We want the share of Al replaced by In at which Al4Sb3As (P-43m) has a formation energy of -0.05 eV/atom, to within 0.01 eV/atom. The runs use PET-OMAD-S+D3(BJ) in UPET. The available settings are 0, 25, 50, 75 and 100 %. There are no runs at any other setting.

We start at 0 %. That gives -0.10 eV/atom. Too low at an extreme setting means the search can only move one way. The next run uses 50 % and returns -0.05 eV/atom. That is within the tolerance, so the search stops here.